### Screening of crystals of three elements for a target static permittivity

Among 11 crystals of three elements, the aim was to find one with a static permittivity of 7.03 within 0.50. The static permittivity was calculated for one candidate at a time with PBE+D3(BJ) in the unnamed code. Earlier calculations had given the band gap of every candidate. These values are collected in the following table.

\begin{tabular}{lrr}
\hline
candidate & structure & band gap (eV) \\
\hline
CdHgCl4 & C2/m & 2.33 \\
HfTiCl8 & P2 & 2.37 \\
LuYCl6 & C2 & 4.62 \\
BeIBr & Ima2 & 4.46 \\
HfPI & P3m1 & 1.50 \\
LiAlS2 & P-4m2 & 2.49 \\
WTeSe & P6\_3mc & 0.70 \\
Sc2I3Br3 & R3 & 2.05 \\
MgZnCl4 & C2/m & 4.39 \\
ZrHf2S6 & P-3m1 & 0.74 \\
WMoSe4 & P-6m2 & 0.79 \\
\hline
\end{tabular}

For crystals of three elements, previous results indicated that a larger band gap was mostly accompanied by a lower static permittivity. This trend was used to choose the next candidate.

1. A first calculation for HfPI yielded a static permittivity of 18.27.
2. The next candidate, MgZnCl4, was chosen for its larger band gap of 4.39 eV, because the previous value was too high. It gave 7.31.

This crystal was therefore the one sought, and the search ended.